**Screening crystals of space group P6_3/mmc for a target mean nearest-neighbour distance**

Out of 13 crystals of space group P6_3/mmc, one is sought whose mean nearest-neighbour distance equals 2.2043 Å within 0.0200 Å. The mean nearest-neighbour distance is computed candidate by candidate with PBE+D3(BJ) in VASP. The candidates and their known mean atomic masses are listed below.

```
candidate  mean atomic mass (u)
SnSe2                     92.22
WMo3S8                    60.68
ZrTe2                    115.47
Ag3Au                    130.15
GaTe                      98.66
Mg2AsTe2                  75.75
VSbSe4                    81.43
PdS2                      56.85
AuHg3                    199.69
BaAgAs                   106.71
RhSe2                     86.95
WS2                       82.65
CdSe                      95.69
```

Earlier work on crystals of space group P6_3/mmc links the mean atomic mass to the mean nearest-neighbour distance. Where the mean atomic mass is higher, the mean nearest-neighbour distance is mostly larger as well. This guides the selection.

The first candidate is WMo3S8. Its mean nearest-neighbour distance comes out as 2.3993 Å. Too high a value calls for a lower mean atomic mass. The candidate PdS2, with 56.85 u, is calculated next and gives 2.2163 Å. With this result the sought crystal is found. The search is complete.